Which of 8 crystals that contain silicon has a mean nearest-neighbour distance of 2.43 Å, within 0.03 Å? The mean nearest-neighbour distance is calculated with PBEsol in VASP 6.6.1, one candidate at a time. The mean atomic mass of each candidate is already known and is listed in the table below.

```
candidate  structure  mean atomic mass (u)
Si6GePb3         R3m                 86.27
V2SiP2S2       P-6m2                 36.58
TaW2Si6         C2/m                 79.68
SiC         wurtzite                 20.05
Mg2SiSnN4       Aem2                 31.43
CoNi4Si10     I4/mmm                 38.30
SiGeO4       P-42_1m                 27.45
TiSi       rock salt                 37.98
```

Earlier data on crystals that contain silicon show a tendency that helps here. Those with a higher mean atomic mass mostly also have a larger mean nearest-neighbour distance, and the next candidate is chosen accordingly. We begin with TiSi. Its mean nearest-neighbour distance comes out as 2.52 Å. Because this is too high, we try Mg2SiSnN4, which has a lower mean atomic mass (31.43 u), and obtain 1.86 Å. A linear estimate through the last two results gives a mean atomic mass of about 37.09 u. Next is V2SiP2S2, with 36.58 u, the closest among the remaining candidates. The result is 2.32 Å. After three runs, the search ends without a match. The results so far and the rule that guided the search place the wanted crystal at a mean atomic mass between 36.58 u and 37.98 u, yet none of the untried candidates falls in that range. The closest result was that of TiSi, at 2.52 Å.